Searching crystals that contain tin for a given band gap

Which of 12 crystals that contain tin has a band gap of 1.70 eV, within 0.10 eV? The band gap is calculated with r2SCAN+rVV10 in VASP 6.6.1, one candidate at a time. The structures used here come from an earlier relaxation with PBEsol. The mean atomic mass of every candidate is already known and is listed below.

| candidate | structure | mean atomic mass (u) |
|---|---|---|
| Si2Ge3SnN8 | Pm | 36.06 |
| GeSnO4 | Cmmm | 42.56 |
| SnSe2O6 | P2_1/c | 41.41 |
| SiSn | Ama2 | 73.40 |
| Hf2SiSnO8 | P-1 | 52.65 |
| Co4GeSn | P-6m2 | 71.18 |
| BaSrTiSnO6 | I-4 | 48.75 |
| Si3Ge4Sn | P-43m | 61.69 |
| Ag3RhSn4 | P2/m | 112.67 |
| Ti2SnPbO6 | P4/mmm | 51.76 |
| GeSn3O8 | Immm | 46.40 |
| Si4SnC5 | I-4m2 | 29.11 |

For crystals that contain tin, earlier results show that mean atomic mass and band gap mostly move in opposite directions: a higher mean atomic mass usually means a smaller band gap. The choice follows from this. For the first candidate, Ti2SnPbO6, the calculation gives 1.24 eV. To bring the value up, we pick a crystal whose mean atomic mass is lower: GeSn3O8, at 46.40 u. The result is 1.69 eV. Since this result lies within the tolerance, this crystal is the one sought.